Crystals that contain arsenic: selection by longitudinal speed of sound

The aim is to find, among 11 crystals that contain arsenic, one with a longitudinal speed of sound of 3.98 km/s to within 0.08 km/s. Candidates are calculated one after another using PET-MAD-S 1.6 in UPET 0.3.1. For all candidates, the mean atomic mass is known already, as listed here.

| candidate | structure | mean atomic mass (u) |
|---|---|---|
| In4SbAsP2 | P-42m | 90 |
| Al5InSb4As2 | P3m1 | 74 |
| In5SbAs3P | R3m | 95 |
| GaIn4As5 | I-4 | 90 |
| CdPbAsP | P-4 | 106 |
| Na2LiAs3S6 | P2/m | 39 |
| Al2GaSb2As | I-4m2 | 74 |
| BaCd2As2 | P-3m1 | 102 |
| Ta4As3P | C2 | 122 |
| AlGa2InBiSbAs2 | Pm | 95 |
| AlB4As2P3 | R3m | 31 |

For crystals that contain arsenic, earlier results indicate that the longitudinal speed of sound is mostly lower where the mean atomic mass is higher. This trend guides the choice. Calculation begins with CdPbAsP, which gives 3.60 km/s. A lower mean atomic mass is needed after this low result, and In5SbAs3P, at 95 u, is calculated next, giving 3.99 km/s. Since its value falls within the tolerance, this crystal is the one sought.